Effect of strain along [1-100] under uniaxial stress on the density of NbSi2 (P6_422)

The aim is the strain along [1-100] under uniaxial stress giving NbSi2 (P6_422) a density of 5.68 g/cm³, within 0.01 g/cm³, found by PBEsol calculations in VASP 6.6.1. The runs are restricted to -1.5, 0, +1.5 and +3 %.

Run one, at 0 %, gives 5.74 g/cm³.
The value so far is too high. Since stretching a crystal usually lowers its density, the next run uses +1.5 %, which gives 5.68 g/cm³.
This meets the target within the tolerance and concludes the search.